## A search among films that contain gold for a given maximum atomic spin moment

We searched among 8 films that contain gold for one with a maximum atomic spin moment of 0.695 μB, within 0.100 μB, calculating the maximum atomic spin moment with LDA in SIESTA for one candidate at a time. Structural relaxation had been carried out separately with PBEsol before the properties were computed.

The candidates and their density of states near the Fermi level, taken from earlier calculations, are summarised in the following table.

| candidate | crystal structure | film | DOS within 0.2 eV of the Fermi level (states/eV per atom) |
|---|---|---|---|
| Mn2Au5(100) | C2/m | 9.0 Å | 0.473 |
| Ti3Au2Pd(110) | – | 7 Å, Pd at the surface | 1.372 |
| MnZn2Au(110) | P4/mmm | 5.9 Å | 0.631 |
| MnAu4(110) | I4/m | 13.6 Å | 0.407 |
| NiAgAu(0001) | – | 14 Å, Ni at the surface | 1.314 |
| TiAu(110) | – | 7 Å, Au at the surface | 1.339 |
| Ti3Au2Pt(110) | – | 7 Å, Pt at the surface | 1.336 |
| Ti3CuAu2(110) | – | 7 Å, Cu at the surface | 1.378 |

Earlier results for films that contain gold show that those with a higher density of states near the Fermi level mostly have a smaller maximum atomic spin moment, and this trend guided the choice among the candidates.

We began with MnZn2Au(110), for which the calculation yields 3.479 μB. The value exceeds the target, and we therefore selected TiAu(110), whose density of states near the Fermi level of 1.339 states/eV per atom is higher. Its calculation gives 0.659 μB. Its value matches the target of 0.695 μB within the tolerance, so this is the crystal that was sought.